Which of the 12 crystals that contain palladium has a longitudinal speed of sound of 5.563 km/s, within 0.100 km/s, is found by calculating candidates in turn with PET-OMAD-S in UPET 0.3.1. For each candidate, the mean nearest-neighbour distance is already available from previous calculations:

```
candidate,mean nearest-neighbour distance (Å)
ZnPd (P4/mmm),2.6256
PdSi4 (Ccce),2.4366
TiPdSi2 (Pmc2_1),2.4469
YInPd2 (Heusler),2.8959
InCuPd2 (P-6m2),2.6193
K2PdBr4 (P4/mmm),2.7033
CsKPdCl4 (Imma),2.5827
PdRh (P4/mmm),2.7026
HfPdRuSi2 (I-4m2),2.4595
Al2Pd3 (I4/mmm),2.5495
LuPd2Pb (Heusler),2.9102
LiScPd2 (P4/mmm),2.7232
```

Within crystals that contain palladium, earlier results show that candidates with a larger mean nearest-neighbour distance mostly have a lower longitudinal speed of sound. The next candidate is chosen accordingly.

We start with LuPd2Pb. The result is 3.254 km/s.

The value is below the target. The next candidate, ZnPd, has a smaller mean nearest-neighbour distance of 2.6256 Å and yields 4.710 km/s.

Linear estimate: mean nearest-neighbour distance about 2.4589 Å. Nearest remaining candidate: HfPdRuSi2, 2.4595 Å. Result: 5.655 km/s.

HfPdRuSi2 meets the target with 5.655 km/s, after three runs.